Goal: find the biaxial strain in the (100) plane that gives HfTi2VS8 (Pmmm) a strain normal to the plane of −1.13 %, to within 0.10 %. Each run is a SevenNet-0 calculation in SevenNet. The search is limited to -2, -1, +1 and +2 %. Runs at other settings are not possible.

Starting at +2 % yields −1.60 %. So far the result is too low. We know that a crystal that is stretched in a plane usually gets thinner across it. This points to −1 %, which gives 1.02 %. The linear estimate is about +1.5 %. We use +1 %, the nearest setting, and obtain −0.87 %. Between +1 % and +2 % there is no further setting to try. Their results enclose the target of −1.13 %, yet neither meets the tolerance. The best is +1 %, at −0.87 %. A linear estimate puts the target at about +1.4 %.